Which biaxial strain in the (001) plane gives TiNb3Co8 (P-4m2) a volume per atom of 12.508 Å³, within 0.010 Å³? Each run is a PBE calculation in Quantum ESPRESSO 7.5. Only the settings -1.5, -1, -0.5 and 0 % are open for runs.

Run 1 at 0 % yields 12.577 Å³. The value so far is too high. Since stretching a crystal usually gives it more volume, the next setting is −1 %, which gives 12.444 Å³.

A straight line through the last two runs reaches the target at about −0.52 %. Nearest available setting: −0.5 %, giving 12.512 Å³. That lies close enough to the target of 12.508 Å³, and the search stops here after three runs.

All runs described above are listed below in the order in which they were made.

\begin{tabular}{lr}
\hline
strain (\%) & volume per atom (Å³) \\
\hline
0 & 12.577 \\
-1 & 12.444 \\
-0.5 & 12.512 \\
\hline
\end{tabular}